At which pressure does the lattice parameter a of H5C5N3O (P-1) reach 4.952 Å, give or take 0.020 Å? Calculations with rVV10 in the unnamed code can answer that. The possible settings are 0, 2, 4, 6 and 8 GPa. Runs at other values are not an option.

At 0 GPa, the first calculation comes out at 5.097 Å. The value so far is too high. Since pressure usually shortens the lattice parameters, the next setting to try is 2 GPa, which gives 4.944 Å. That is close enough, and the search ends.